Calculations with HSE06@PBE in GPAW are used to find the thickness of a film with (10-10) faces at which BeS (wurtzite) has a minimum direct gap of 5.23 eV. A deviation of up to 0.01 eV is accepted. Relaxation of the structures was done earlier, using r2SCAN. A run can be set up at 8.9, 11.8, 14.8 and 17.7 Å, but not at any other setting.

At 17.7 Å, the first value is 5.15 eV. The first result, from a setting at the edge of the range, falls short of the target. What is left lies on one side of that setting. The run with 11.8 Å follows, and its result is 5.22 eV. That lies within the tolerance around the target of 5.23 eV. The search stops here.